Search for the biaxial strain in the (001) plane that gives FeCo3Ni (Cm) a target mean nearest-neighbour distance

For FeCo3Ni (Cm), the biaxial strain in the (001) plane is varied until the mean nearest-neighbour distance equals 2.4828 Å within 0.0030 Å. All runs use EAM in LAMMPS 22 Jul 2025. Calculations are possible at -2.25, -1.5, -0.75 and 0 % and at no other setting.

The search begins at 0 %, which gives 2.5024 Å. So far the result is too high. It is known that stretching a crystal usually moves its atoms apart. The next setting was therefore -0.75 %, which gave 2.4829 Å. This is close enough to the target. The search was completed in two runs.